## Finding the strain along [100] under uniaxial stress that gives ZrTiSi4 (F222) the wanted volume per atom

This search looks for the strain along [100] under uniaxial stress at which the volume per atom of ZrTiSi4 (F222) hits 15.609 Å³ to within 0.030 Å³, using PBE as implemented in VASP. Runs are possible only at -2.4, -1.2, 0, +1.2 and +2.4 %.

A first calculation at 0 % yields 15.499 Å³. The value so far is too low. Since stretching a crystal usually gives it more volume, the next setting to try is +1.2 %, which gives 15.629 Å³. That is close enough to 15.609 Å³ to count, so the search ends after two runs.